### Finding a target surface energy among films that contain cadmium

It is to be determined which of 13 films that contain cadmium reaches a surface energy of 1.137 J/m², with a tolerance of 0.030 J/m². The calculations are run one candidate at a time in SevenNet 0.13.0, with SevenNet-l3i5. Values of mean nearest-neighbour distance, known for each candidate from previous calculations, are summarised in the following table.

| candidate | crystal structure | film | mean nearest-neighbour distance (Å) |
|---|---|---|---|
| CaCd2P2(11-20) | P-3m1 | 6.4 Å | 2.6505 |
| HgCdTe2(11-20) | P3m1 | 6.9 Å | 2.8213 |
| CdTe(10-10) | wurtzite | 8.1 Å | 2.8031 |
| AlInCdO4(11-20) | R3m | 8.3 Å | 1.9868 |
| Cd5Se4S(100) | Immm | 5.9 Å | 2.7583 |
| Cd2SiSnP4(100) | I-4 | 8.6 Å | 2.3749 |
| CdGeP2(110) | I-42d | 8.1 Å | 2.3836 |
| CdO(110) | rock salt | 15.2 Å | 2.3330 |
| CdSe(11-20) | wurtzite | 6.4 Å | 2.6261 |
| MgCdS2(11-20) | P3m1 | 6.1 Å | 2.4387 |
| ZnCdTe2(11-20) | P3m1 | 9.0 Å | 2.6900 |
| MgZn2Cd2Te5(010) | Imm2 | 8.9 Å | 2.7092 |
| CdGeAs2(110) | I-42d | 16.8 Å | 2.5114 |

For films that contain cadmium, earlier results indicate that the surface energy is mostly lower when the mean nearest-neighbour distance is larger. This trend was applied when selecting candidates.

For Cd5Se4S(100), the first candidate, a surface energy of 0.591 J/m² is calculated. With the result below the target, CdO(110) is calculated next, as its mean nearest-neighbour distance of 2.3330 Å is smaller. This yields 1.139 J/m². With this, the sought crystal is found, and no further candidates were calculated.